The aim here is to find the biaxial strain in the (100) plane at which the mean nearest-neighbour distance of TiO2 (rutile) equals 1.9501 Å to within 0.0010 Å. The calculations use PET-OMat-S as implemented in UPET 0.3.1. Calculations are available only at -1.5, -0.75, 0, +0.75 and +1.5 %.

At 0 %, the starting point, the value is 1.9622 Å.
So far the value is too high. It is known that stretching a crystal usually moves its atoms apart. The next run accordingly used -1.5 % and obtained 1.9494 Å.
The value falls within the tolerance, which ends the search after two runs.
Interpolation between the runs places the exact value of 1.9501 Å at about -1.418 %.